Here the question is which of 10 crystals of space group P-4c2 reaches a formation energy of -0.4288 eV/atom, give or take 0.0300 eV/atom. The formation energy is computed for one candidate at a time, with PBEsol in VASP 6.6.1.

From earlier calculations we already know the mean nearest-neighbour distance of every candidate, as the following table shows.

| candidate | mean nearest-neighbour distance (Å) |
|---|---|
| Ga3Co2 | 2.2973 |
| Os2Si3 | 2.3431 |
| Ru2Si3 | 2.3203 |
| Ru2Ge3 | 2.4009 |
| Co2Si3 | 2.2196 |
| Fe2Si3 | 2.1982 |
| Co2Sn3 | 2.5238 |
| Ru2Sn3 | 2.5818 |
| Co2Pb3 | 2.6202 |
| Ru2Pb3 | 2.6644 |

The choice is guided by earlier results for crystals of space group P-4c2, in which a larger mean nearest-neighbour distance mostly goes with a higher formation energy.

First, Co2Pb3 is calculated, with a result of 0.3516 eV/atom. Because the last result is too high, the next choice is Fe2Si3, a crystal with a smaller mean nearest-neighbour distance (2.1982 Å). It gives -0.5524 eV/atom. We next take Co2Si3, whose mean nearest-neighbour distance of 2.2196 Å is closest to the linear estimate of 2.2559 Å from the last two results. It gives -0.4308 eV/atom. The result is within the tolerance, so this is the crystal we were looking for.